In search of the right biaxial strain in the (110) plane: the density of LiAg (CsCl type)

At which biaxial strain in the (110) plane does the density of LiAg (CsCl type) come to 6.440 g/cm³, within 0.010 g/cm³? I tried to answer this with PBEsol calculations in VASP 6.6.1. I could only run the calculations at -1, 0, +1 and +2 %, so the answer has to come from those settings.

I began with +2 %, which gives 6.246 g/cm³. So far the value was too low. It is well established that stretching a crystal usually lowers its density, so the next setting to try was 0 %, and it gave 6.373 g/cm³.

By a straight line through the last two points, the target should lie around -1.1 %. At -1 %, the nearest setting, the result is 6.444 g/cm³. That is close enough to the target of 6.440 g/cm³, so the search ends after three runs.